Which of the crystals that contain oxygen has the wanted effective electron mass

Calculations in ABINIT with WC give the effective electron mass of one candidate at a time. The search covers 12 crystals that contain oxygen. The target is 0.76 mₑ, within 0.04 mₑ. The geometry was not relaxed here. That step used PBE beforehand. The minimum direct gap of every candidate is known from earlier calculations. Here they are.

```
candidate     structure  minimum direct gap (eV)
TiO2             P6_222                     3.38
BaTiO3             Amm2                     2.76
SrZrAl2O6           R32                     3.52
SrTiO3             Amm2                     2.47
NaSr3BiO6          R-3c                     1.88
TiSiO4             Cmmm                     1.05
ZrSO       half-Heusler                     1.50
SnO2             P6_222                     1.83
CaTiO3             Amm2                     2.93
HfSnO4          P-42_1m                     2.27
GeSnO4          P-42_1m                     0.58
HfGeO4            P-4m2                     0.90
```

For crystals that contain oxygen, earlier results help. When the minimum direct gap is larger, the effective electron mass is mostly larger as well. The choice follows this trend.

1. We start with ZrSO. The result is 0.46 mₑ.
2. That is too low. So a crystal with a larger minimum direct gap comes next: HfSnO4, whose minimum direct gap is 2.27 eV. It gives 0.37 mₑ.
3. This goes against the rule of thumb. HfSnO4 moved the result away from the target. Other factors matter besides minimum direct gap. The search continues. Since the result is too low, we turn to a larger minimum direct gap and take CaTiO3 (2.93 eV). It gives 0.78 mₑ.

Close enough. This is the crystal with a result near 0.76 mₑ, and no more candidates are needed.